Which strain along [010] under uniaxial stress gives LaLuF6 (P2/m) a minimum direct gap of 6.40 eV? The tolerance is 0.01 eV. Runs with PBE in GPAW settle this. Only the settings 0, +0.8, +1.6 and +2.4 % are available for runs.

The search starts at 0 %. The value there is 6.35 eV.

The opening run used the extreme setting at one end. Its value lay below the target. The remaining candidates all lie on one side of it. Of these, +1.6 % comes next. It yields 6.40 eV. This value counts as a match for the target of 6.40 eV. The search ends here.